At what biaxial strain in the (001) plane does the in-plane stress of Zr2HfTiO8 (Pm) come to -3.0 GPa, within 0.6 GPa? The runs below, done with PBEsol in VASP 6.6.1, answer this. I should say that runs are possible at -2.4, -1.2, +1.2 and +2.4 % and at nothing in between.

At +2.4 %, the first calculation gave 4.8 GPa. Up to now the value is too high. It is known that more stretching needs more tensile stress. Following that, the search moves on to -1.2 %, where the result is -3.1 GPa. This result is close enough to -3.0 GPa, so no further runs are needed. The search took two runs in total.